Adjusting the biaxial strain in the (001) plane to set the in-plane stress of Fe4Ni (Fmmm)

Let us ask at what biaxial strain in the (001) plane the in-plane stress of Fe4Ni (Fmmm) equals -8.713 GPa, allowing a tolerance of 0.700 GPa. The answer comes from calculations with PBEsol, made in VASP 6.6.1. For this question the available settings are -2, -1, +1 and +2 %, and the answer must be drawn from among them.

Starting at +2 %, we find 5.961 GPa.
It helps here to recall that more stretching needs more tensile stress. The value obtained so far is too high, so the next run uses -1 %, on the side this indicates, and yields -3.897 GPa.
A straight line through the last two runs reaches the target at about -2.5 %. The nearest setting available is -2 %, which gives -8.392 GPa.
That is within the tolerance, and the search stops here.